**Searching crystals that contain ruthenium for a target net spin moment per atom**

The aim is to find, among 10 crystals that contain ruthenium, one whose net spin moment per atom comes to 3.630 μB, within 0.090 μB. I ran PBE+U in VASP 6.6.1 for one candidate at a time. Each candidate's volume per atom is known from earlier calculations and is given in the following table.

| candidate | structure | volume per atom (Å³) |
|---|---|---|
| Sr2VRuO6 | P-1 | 12.2 |
| Eu2Ga2Co9Ru6 | R-3m | 14.3 |
| Eu2Mg17Ru4 | I-42m | 22.1 |
| Sr4MnRuO8 | Cmmm | 14.2 |
| Gd3Au5Ru | R-3 | 21.7 |
| EuRu2C2 | Fddd | 14.1 |
| Ca3NiRu2O9 | Cmcm | 12.0 |
| SrCo3Ru4O12 | Im-3 | 10.7 |
| Sr4CrRuO8 | Cmmm | 13.9 |
| Gd5Zn2Ru3 | I2_13 | 22.7 |

Earlier results show that, among crystals that contain ruthenium, a larger volume per atom mostly goes with a larger net spin moment per atom. This guided which candidate I tried next.

I calculated SrCo3Ru4O12 first. The result was 0.050 μB.

Too low. I picked Gd5Zn2Ru3 next, with a larger volume per atom of 22.7 Å³, and obtained 3.590 μB.

The value is close enough to 3.630 μB, so this crystal is the one I wanted, found after two runs.